The task is to find, among 9 crystals that contain gallium, a crystal with an effective hole mass of 0.248 mₑ, within 0.030 mₑ. Candidates are calculated one at a time with PBEsol in Quantum ESPRESSO.

Earlier calculations give the following values of band gap for the candidates.

```
candidate,band gap (eV)
GaInCdSe4 (I-4),1.0
AlGaIn3P5 (R3m),0.8
GaAlN2 (P4/nmm),2.0
ScAl4Ga3N8 (Pm),3.0
Ga4As3P (R3m),0.7
Ga3AlAs4 (Pm),0.7
AlGa2InAs4 (Pm),0.4
Al2Ga2InP5 (I-4m2),1.2
ScGaBi2O6 (R-3),2.6
```

Earlier results for crystals that contain gallium show that a larger band gap mostly comes with a larger effective hole mass. This trend guides the choice of candidates. The first candidate is Ga3AlAs4, with a calculated effective hole mass of 0.126 mₑ. This is below the target, so the next candidate has a larger band gap: GaInCdSe4, with a band gap of 1.0 eV. It gives 0.237 mₑ. This matches the target within the tolerance, so this crystal is the one sought.